At which pressure does the lattice parameter c of ZrAl2PbO6 (I-42m) come to 7.5016 Å, within 0.0050 Å? I answered this with calculations using CHGNet 0.3.0+D3(BJ) in the chgnet package. Only 0, 5, 10, 15 and 20 GPa can be used as settings.

The first run, at 10 GPa, gives 7.5288 Å.

The value so far is too high. Since pressure usually shortens the lattice parameters, I moved to 15 GPa, which gave 7.5036 Å. The value is within the tolerance, so the search was complete after two runs.